Strain along [0001] under uniaxial stress as a handle on the mean nearest-neighbour distance of Co2Cu2PtIr (P3m1)

The question here is which strain along [0001] under uniaxial stress brings the mean nearest-neighbour distance of Co2Cu2PtIr (P3m1) to 2.5282 Å, with a tolerance of 0.0010 Å. The runs were done with PBEsol in VASP. Keep in mind that runs can be done only at 0, +0.5, +1 and +1.5 %.

Our first run is at +1.5 %. It yields 2.5416 Å. So far the result is too high, and stretching a crystal usually moves its atoms apart. That points to +1 % as the next setting. It gives 2.5354 Å. A straight line through the last two runs reaches the target at about +0.42 %. The nearest available setting is +0.5 %, which gives 2.5278 Å. That is close enough to the target of 2.5282 Å, and the search stops.